Using HISS in the unnamed plane-wave code, I search for the biaxial strain in the (001) plane at which the in-plane stress of BaSr3O4 (Pm-3m) equals -4.135 GPa, within 0.400 GPa. For this question, I am limited to -2, -1, +1 and +2 %.

The first run, at +1 %, gives 1.791 GPa. My result is too high at this point. Since more stretching needs more tensile stress, the next setting should be -2 %. It gives -4.385 GPa. That is close enough to the target of -4.135 GPa, and I stop after two runs. To hit -4.135 GPa exactly, interpolation between the runs points to about -1.88 %.